Among 10 crystals of space group R3, we look for a transverse speed of sound of 4.946 km/s, within 0.100 km/s. One candidate at a time, r2SCAN calculations in the unnamed plane-wave code give the transverse speed of sound. We start from the mean atomic mass, already known for all candidates:

```json
[
  {"candidate": "TaNbAg2O6", "mean atomic mass (u)": 59},
  {"candidate": "Sc2AlInO6", "mean atomic mass (u)": 33},
  {"candidate": "ScAl3O6", "mean atomic mass (u)": 22},
  {"candidate": "YAlGaInO6", "mean atomic mass (u)": 40},
  {"candidate": "Ga3InO6", "mean atomic mass (u)": 42},
  {"candidate": "Cd6Se5S", "mean atomic mass (u)": 92},
  {"candidate": "Al3GaO6", "mean atomic mass (u)": 25},
  {"candidate": "Lu2MgHfO6", "mean atomic mass (u)": 65},
  {"candidate": "ScAlGa2O6", "mean atomic mass (u)": 31},
  {"candidate": "AlGa2InO6", "mean atomic mass (u)": 38}
]
```

Among crystals of space group R3, a higher mean atomic mass mostly goes with a lower transverse speed of sound, according to earlier results. This guides which candidate we try.

First comes AlGa2InO6, with a result of 3.942 km/s. The value falls short, and ScAl3O6 (mean atomic mass 22 u, which is lower) comes next, giving 5.647 km/s. A straight line through the last two results puts the target at a mean atomic mass of about 29 u. Of the crystals left, ScAlGa2O6 comes nearest, with 31 u. It gives 4.423 km/s. From the last two points, a straight line gave about 27 u for the mean atomic mass at the target. Al3GaO6, with 25 u, was nearest among those left and gave 5.593 km/s. After four runs, no remaining candidate has a mean atomic mass between 25 u and 31 u, which is where the results and the search rule put the wanted crystal. The closest result comes from ScAlGa2O6, with 4.423 km/s.